The task is to find, among 9 crystals of three elements, one whose formation energy is -0.50 eV/atom within 0.08 eV/atom. Candidates are calculated one by one with LDA, using SIESTA. As a guide, the known mean atomic mass of each candidate is collected in the table that follows.

```
candidate  structure  mean atomic mass (u)
ZnCdO2         P-4m2                    52
NiSnSb2          R3m                   105
BeHgS2        P6_3mc                    68
MgSn2O4         Imma                    47
ZrSeS2            Pm                    59
NbWO4           Cmmm                    57
Ga3AlAs4          Cm                    67
GeSb2Te4         R3m                   118
Pb3TeSe2        C2/c                   151
```

Within crystals of three elements, earlier results show the formation energy mostly rising as the mean atomic mass does, so that a higher mean atomic mass points to a higher formation energy. This guides the selection. The search starts with NiSnSb2. Its formation energy is 0.21 eV/atom. Being too high, the value points to a lower mean atomic mass. Accordingly, BeHgS2 (68 u) is calculated next, giving -0.55 eV/atom. The crystal sought is therefore this one, found within the tolerance of the target after two runs.